**GaIn3Se4 (single layer): choice of biaxial strain in its plane for a target minimum direct gap**

PBEsol calculations in VASP are used to find the biaxial strain in its plane that gives GaIn3Se4 (single layer) a minimum direct gap of 1.66 eV. A result within 0.04 eV counts as a match. The choice of setting is limited to 0, +1, +2 and +4 %.

The search starts at 0 %. The result there is 1.77 eV.

The first run sat at the edge of the available settings. It came out too high. Settings on only one side are left to try. The run with +2 % gives 1.41 eV.

A straight line through the last two runs reaches the target at about +0.6 %. The nearest available setting is +1 %. It gives 1.58 eV.

Between 0 % and +1 % there is no further setting. The target of 1.66 eV lies between their two results. Each misses it by more than the tolerance. The closer is +1 %, giving 1.58 eV. A linear estimate places the target near +0.6 %.